The volume per atom of Rh (fcc) as a function of biaxial strain in the (001) plane

My aim in this section is to find the biaxial strain in the (001) plane at which Rh (fcc) attains a volume per atom of 13.285 Å³, to within 0.020 Å³. The calculations were done with r2SCAN, using the unnamed code. The available data are limited to the settings -3, -2, -1 and 0 %.

The first run, at 0 %, gives 13.718 Å³. It is known that stretching a crystal usually gives it more volume. With the current value too high, this points me towards −1 %, where the result is 13.568 Å³.

On a linear estimate from the last two runs, the target lies at about −2.9 %. The next run was therefore at −3 %, which is as close as the settings allow, and it gives 13.274 Å³. With this result inside the tolerance, no further runs are needed. The search took three runs.

The table below lists all the runs described above, in the order in which I made them.

```
strain (%),volume per atom (Å³)
0,13.718
-1,13.568
-3,13.274
```